# Tuning the strain normal to the plane of Mg3ZnO4 (Pm-3m) through the biaxial strain in the (001) plane

We want to find the biaxial strain in the (001) plane at which the strain normal to the plane of Mg3ZnO4 (Pm-3m) reaches 0.565 %, within 0.100 %. To answer this, we run LDA calculations in CP2K. Only the following settings can be computed: -1.6, -0.8, +0.8 and +1.6 %.

We begin at +1.6 %, which gives −1.130 %. The result is too low. Physics helps with the next choice here: a crystal that is stretched in a plane usually gets thinner across it. Following this, we move to −0.8 %, which gives 0.602 %. With this, the target of 0.565 % is met within the tolerance, and we stop. To hit 0.565 % exactly, interpolation between the runs suggests a setting of about −0.749 %.